To find the shear strain between [0001] and [1-100] that gives AlGa5P6 (P3m1) a band gap of 2.08 eV (within 0.03 eV), we ran a series of HSE06@PBE calculations in GPAW. Structural relaxation was done separately, with PBEsol, ahead of the calculations reported here. Only the settings 0, +2.25, +4.5 and +6.75 % can be used here, so any value in between has to be judged from these runs.

Starting at +4.5 %, we obtain 1.88 eV. That is too low, and a single run does not tell us which way to move. A second run at 0 % gives 2.23 eV.

A linear estimate from the last two runs puts the target near +1.9 %. We run at +2.25 %, the closest available setting, and get 2.08 eV. That meets the target within the tolerance, which ends the search after three runs.

The runs described above are listed here in the order in which they were carried out.

| strain (%) | band gap (eV) |
|---|---|
| 4.5 | 1.88 |
| 0 | 2.23 |
| 2.25 | 2.08 |